For Ca2ZnN2 (I4/mmm), we look for the share of Ca replaced by Sr at which the lattice parameter c comes to 12.540 Å, within 0.010 Å. Each run is a calculation with LDA in GPAW. Calculations are available only at the following settings: 0, 25, 50, 75 and 100 %.

The search begins at 0 %, where the result is 12.289 Å. Since the first run already sat at one end of the range of settings and its value was too low, the remaining candidates all lie on one side of it. Of these, 25 % comes next, and it gives 12.347 Å. The direction was right, but the step was too small. A run further on, at 50 %, gives 12.420 Å. From a straight line through the two most recent results, the target lies at about 91 %. So the next run is at 100 %, the nearest available setting. It gives 12.544 Å. With this, the target of 12.540 Å is met within the tolerance, and the search is complete.